### Finding the pressure that gives CdS (zinc blende) a chosen minimum direct gap

The goal is to find the pressure that gives CdS (zinc blende) a minimum direct gap of 2.32 eV, within 0.01 eV. Calculations with G0W0@PBE in ABINIT are used for this. The atomic positions and cells were relaxed with PBEsol beforehand. The calculations can only be done at 0, 2, 4, 6 and 8 GPa.

A first run is made at 0 GPa. It gives 2.15 eV. The first result, taken at the outermost setting, was under the target. The search can only move one way from there, so 4 GPa followed, giving 2.30 eV.

The last change helped, but the target is still not met. The next setting, 6 GPa, goes further in the same direction. It gives 2.36 eV. The target of 2.32 eV cannot be met with the available settings. It lies between the results of the neighbours 4 GPa and 6 GPa. Both results are outside the tolerance. The nearest is 4 GPa, at 2.30 eV. The target would be reached at about 4.7 GPa on a straight line between them.